Using MACE with MACE-MPA-0, we determined which strain along [001] under uniaxial stress brings the uniaxial stress of Ce2Al2SiGe (Imm2) to -2.0 GPa, allowing a deviation of 0.3 GPa. Runs are available at -2, -1, +1 and +2 % and at no other settings.

The first run, at -2 %, gives -2.9 GPa.

Given that more stretching needs more tensile stress, and that the value found so far is too low, the search continues at -1 %. The result there is -1.4 GPa. Settings -2 % and -1 % are adjacent among those available, and the target of -2.0 GPa lies between their results, yet neither result falls within the tolerance. The closer of the two is -1 %, with -1.4 GPa. A linear interpolation between the two results reaches the target at about -1.4 %.